The aim is to find the biaxial strain in the (0001) plane at which the phonon-limited hole mobility at 300 K normal to the strained plane of ZnBeTeSe (P3m1) reaches 94 cm²/(V s), within 1 cm²/(V s), using PBEsol calculations in Quantum ESPRESSO. Mobilities combine HSE06 bands (VASP) with GGA electron–phonon couplings (Quantum ESPRESSO). The available settings are -1.5, -1, -0.5 and 0 %, and runs at settings in between are not possible.

The search begins at 0 %, which gives 91 cm²/(V s). Too low at the extreme setting means the remaining settings are all on one side. The next run uses −0.5 % and returns 94 cm²/(V s). Being within the tolerance, this result concludes the search.